The aim was to identify which of 13 films with (111) faces had a surface energy of 0.872 J/m² within 0.070 J/m². Candidates were calculated one after the other with PBE in GPAW.

Values of the mean nearest-neighbour distance from earlier calculations were available for all candidates and are given below.

| candidate | crystal structure | film | mean nearest-neighbour distance (Å) |
|---|---|---|---|
| Rb2SnBr6(111) | Fm-3m | 6.4 Å | 2.86 |
| Fe(111) | bcc | 5.7 Å | 2.40 |
| Rh(111) | fcc | 8.7 Å | 2.69 |
| Ag2Ru(111) | antifluorite | 7.2 Å | 2.65 |
| Be2B(111) | antifluorite | 13.2 Å | 1.96 |
| K2Te(111) | antifluorite | 9.5 Å | 3.54 |
| Li2Te(111) | antifluorite | 11.3 Å | 2.78 |
| CoSi2(111) | fluorite | 18.6 Å | 2.32 |
| LuGa3(111) | Cu3Au type | 12.2 Å | 2.91 |
| Au(111) | fcc | 7.2 Å | 2.95 |
| Pd(111) | fcc | 6.8 Å | 2.79 |
| PbF2(111) | fluorite | 10.4 Å | 2.52 |
| Al(111) | fcc | 4.7 Å | 2.86 |

Candidates were chosen according to earlier findings for films with (111) faces, in which a larger mean nearest-neighbour distance mostly accompanied a lower surface energy. First, 1.342 J/m² was obtained for Pd(111). The value lay above the target, and the search moved to a larger mean nearest-neighbour distance. The candidate Au(111), with a mean nearest-neighbour distance of 2.95 Å, gave 0.697 J/m². Drawing a straight line through the last two results gave an estimated mean nearest-neighbour distance of about 2.91 Å. The closest remaining candidate was LuGa3(111), with 2.91 Å, which gave 0.894 J/m². The search among crystals ended here, as this candidate matched the target within the tolerance.